Biaxial strain in the (001) plane and the volume per atom of TaNb2N3 (Cm)

PET-OMAD-S calculations in UPET locate the biaxial strain in the (001) plane that gives TaNb2N3 (Cm) a volume per atom of 10.317 Å³, within 0.020 Å³. The setup permits calculations at -2.4, -1.6, -0.8 and 0 % and at no other settings.

At -0.8 %, the first run yields 10.543 Å³.

The current result is too high, and stretching a crystal usually gives it more volume. The search therefore tries -2.4 % next and obtains 10.314 Å³. This is close enough to 10.317 Å³ to meet the tolerance, so no further runs follow.